## Adjustment of the lattice parameter c of InSe (R3m) by variation of the share of Se replaced by S

It is to be determined at which share of Se replaced by S a lattice parameter c of 24.0774 Å ± 0.0400 Å is obtained for InSe (R3m). PBE+D3(BJ) calculations are run in the unnamed plane-wave code for this. Runs may be carried out at 0, 25, 50, 75 and 100 %, and at no other settings.

At 25 %, a value of 24.6336 Å is found in the first run. Too high a value is found, but one run does not show the direction. A second run at 50 % gives 24.4667 Å.

The direction was right, but the step was too short. A run further on, at 100 %, gives 24.0609 Å. This result is accepted, as it falls within the tolerance of the target. The search required three runs. Between the runs, interpolation gives about 98.0 % for exactly 24.0774 Å.